On the shear strain between [100] and [001] at which VMo3S8 (Imm2) attains a prescribed mean nearest-neighbour distance

For VMo3S8 (Imm2), the aim is a mean nearest-neighbour distance of 2.3603 Å, within 0.0007 Å, and the quantity to be varied is the shear strain between [100] and [001]. The calculations were carried out at the PBE+D3(BJ) level in the unnamed plane-wave code. Calculations are, however, available only at 0, +1.5, +3 and +4.5 %, so the answer must be drawn from these settings alone.

A first calculation at 0 % produces 2.3740 Å. At the extreme setting tried first, the value came out too high. This leaves only the settings on one side of it, and of these +1.5 % is the next to be tried, yielding 2.3696 Å. A linear estimate from the last two points places the target near +4.7 %, so the next run is at +4.5 %, the closest setting available. It gives 2.3605 Å. This agrees with the target of 2.3603 Å to within the tolerance, and the search ends after three runs.